Which of the crystals of three elements has the target band gap?

Which of 11 crystals of three elements has a band gap of 3.01 eV, within 0.10 eV? We calculate the band gap one candidate at a time with r2SCAN+D3(BJ)-ATM in the unnamed code. Below is the volume per atom of each candidate, as found in earlier calculations.

```
candidate        volume per atom (Å³)
Zr4HfO10 (Immm)                  10.9
Zn4Te3S (Pmm2)                   25.8
ZnCdO2 (P3m1)                    13.8
WSeS (P6_3mc)                    19.4
SrAgO2 (P4/mmm)                  14.7
Ag8SO3 (F-43m)                   19.6
MgZnO2 (R-3m)                     9.4
H3CF (P2_1/c)                     8.9
HfTiO4 (I-4m2)                   12.6
P4S3O3 (C2)                      18.8
As4S3O3 (C2)                     20.6
```

Earlier results for crystals of three elements show that those with a larger volume per atom mostly have a smaller band gap, which helps choose where to look next. The search begins with As4S3O3. Its band gap is 2.44 eV. That is too low, so a crystal with a smaller volume per atom is next: WSeS, whose volume per atom is 19.4 Å³. It gives 1.10 eV. The step to WSeS went against expectations and away from the target. The volume per atom alone does not decide the outcome, and we continue from here. Since the target is undershot, the next candidate is SrAgO2, whose volume per atom is smaller at 14.7 Å³, and it returns 0.00 eV. This time the rule of thumb did not hold: SrAgO2 took us further from the target. So the volume per atom is not all that matters here. The search goes on. To bring the value up, we take MgZnO2, a crystal with a smaller volume per atom of 9.4 Å³. The result is 3.03 eV. With that, the crystal we were after is found, after four runs.